Search among films that contain yttrium for a target ionisation energy

Among 9 films that contain yttrium, the search looks for an ionisation energy of 4.4 eV, allowing 0.1 eV. Each candidate is calculated separately with r2SCAN+D3(BJ)-ATM in the unnamed plane-wave code.

From earlier calculations, the band gap is known for each candidate. The values are:

| candidate | crystal structure | film | band gap (eV) |
|---|---|---|---|
| YSc2N3(110) | – | 9 Å, Y at the surface | 0.4 |
| LaYO3(11-20) | P-3m1 | 5.6 Å | 2.8 |
| YSc4GaN6(110) | – | 9 Å, Ga at the surface | 0.8 |
| YSc4InN6(110) | – | 9 Å, In at the surface | 0.9 |
| Y2O3(11-20) | P-3m1 | 11.0 Å | 3.3 |
| YSc4AlN6(110) | – | 9 Å, Al at the surface | 0.7 |
| YScInN3(010) | Imm2 | 4.7 Å | 1.8 |
| YNbO4(010) | C2/c | 16.4 Å | 3.8 |
| Y2ScInN4(010) | C2/m | 8.4 Å | 0.6 |

The choice of the next candidate follows a trend from earlier results for films that contain yttrium: where the band gap is larger, the ionisation energy is mostly higher as well.

1. The search starts with Y2ScInN4(010), which gives 3.5 eV.
2. This is too low, so the next candidate has a larger band gap: YScInN3(010), with 1.8 eV. It gives 3.9 eV.
3. By a linear estimate, the target corresponds to a band gap of about 3.3 eV. Among the remaining crystals, Y2O3(11-20) at 3.3 eV is closest. It gives 4.4 eV.

The search ends with this crystal.